The aim is to find which of 8 crystals of space group F-43m that contain oxygen has a band gap of 1.556 eV, to within 0.100 eV. The band gap is calculated for one candidate at a time with WC in FLEUR MaX-R8.1. The geometries used here are not relaxed with the same method as the properties. They come from an earlier relaxation with r2SCAN. Each candidate's mean atomic mass is known beforehand and is given in the table below.

```
candidate   mean atomic mass (u)
Mg4SiSnO8                     27
Mg4HfSiO8                     31
BaSrNbAlO6                    44
KBaTiNbO6                     41
BaNaTiNbO6                    40
BaSrHfNbO6                    59
MgSc4ZnO8                     28
BaSrTiNbO6                    46
```

Previous results show a tendency, within crystals of space group F-43m that contain oxygen, for a higher mean atomic mass to go with a smaller band gap. This informs the order in which candidates are examined.

The first candidate is BaSrTiNbO6, whose band gap comes out at 0.000 eV. With the value below the target, a candidate with a lower mean atomic mass is needed, and BaNaTiNbO6 (40 u) gives 1.653 eV. This is the crystal that was sought, and the search ends here.